### The strain along a shortest lattice vector under uniaxial stress that gives As4P3Br3 (single layer) a chosen minimum direct gap

This search looks for the strain along a shortest lattice vector under uniaxial stress that brings the minimum direct gap of As4P3Br3 (single layer) to 1.103 eV. A deviation of up to 0.020 eV is accepted. All runs use PBEsol in VASP. The geometries used here come from an earlier relaxation with PBE. Only the settings -2.4, -1.2, 0, +1.2 and +2.4 % were available for the runs.

The starting point is 0 %. It gives 0.893 eV. This undershoots the target. To learn which way to move, we try -1.2 %. The result is 0.999 eV.

By a linear estimate, the target lies at roughly -2.4 %. The run is made at -2.4 %, the nearest available setting. It returns 1.093 eV. This is close enough to the target value of 1.103 eV. The search therefore ends.